Below, the pressure is varied for AlB3N4 (Imm2) until its lattice parameter a lies within 0.0010 Å of 2.6360 Å. The calculations were done in VASP with rev-vdW-DF2. Results can be looked up for the settings 0, 1.5, 3 and 4.5 GPa, but not for any intermediate setting.

A first calculation at 0 GPa yields 2.6439 Å. We know that pressure usually shortens the lattice parameters. With the value too high, the next run uses 3 GPa and gives 2.6337 Å. The target lies between the results at 0 GPa and 3 GPa, so the next run is at 1.5 GPa, between the two. It gives 2.6386 Å. The search ends without a match. Between 1.5 GPa and 3 GPa the result crosses 2.6360 Å, yet both miss the tolerance. 3 GPa comes closest, giving 2.6337 Å. By linear interpolation, the target would be reached near 2.3 GPa.

The following table gathers the runs discussed above and keeps the order in which they were made.

```json
[
  {"pressure (GPa)": 0, "a (Å)": 2.6439},
  {"pressure (GPa)": 3, "a (Å)": 2.6337},
  {"pressure (GPa)": 1.5, "a (Å)": 2.6386}
]
```